**Finding the right strain along [001] under uniaxial stress for the minimum direct gap of Sc2AlN3 (I4/mmm)**

Our aim was to tune the strain along [001] under uniaxial stress until the minimum direct gap of Sc2AlN3 (I4/mmm) came within 0.005 eV of 2.206 eV. All runs were done in VASP with PBE0. For the crystal structures we relied on a previous relaxation done with PBEsol. The calculations could be done at 0, +1.5, +3 and +4.5 % only.

At 0 %, the result is 2.170 eV. The value from the first run, at the extreme setting, was too low. With only one direction left to go, we moved on to +3 %. This run gave 2.237 eV. From a straight line through the last two runs we expect the target at about +1.6 %. The nearest setting is +1.5 %, giving 2.206 eV. We stopped here, since this result is within the tolerance. In total the search took three runs.